Sought: a crystal among 13 crystals of space group P-43m whose elastic constant C11 is 65.25 GPa, within 8.00 GPa. The elastic constant C11 is obtained with PET-OMAD-S in UPET, for one candidate at a time. Listed below, for each candidate, is the mean nearest-neighbour distance as obtained in earlier calculations.

| candidate | mean nearest-neighbour distance (Å) |
|---|---|
| B4PN3 | 1.663 |
| Na2Zn3Te4 | 2.766 |
| Al4SbP3 | 2.422 |
| Ga4As3P | 2.403 |
| Li2Zn3Te4 | 2.662 |
| Al4Sb3P | 2.513 |
| Ge7Sn | 2.492 |
| Al4SbAs3 | 2.497 |
| AlIn3Sb4 | 2.735 |
| NbCu3Se4 | 2.430 |
| Na2Ca3Te4 | 3.045 |
| Mg3Cu3Sb4 | 2.660 |
| GaB3P4 | 2.040 |

For crystals of space group P-43m, earlier results indicate that the elastic constant C11 mostly falls as the mean nearest-neighbour distance rises. Candidates were therefore chosen on this basis.

For the first candidate, B4PN3, a value of 533.10 GPa is found. With the result too high, Na2Zn3Te4 is taken next, as its mean nearest-neighbour distance of 2.766 Å is larger. It gives 45.84 GPa. The straight line through the two latest results indicates a mean nearest-neighbour distance of about 2.722 Å. Among those left, AlIn3Sb4, at 2.735 Å, is nearest. It yields 61.23 GPa. The target of 65.25 GPa is matched within the tolerance by this crystal, and the search was closed after three runs.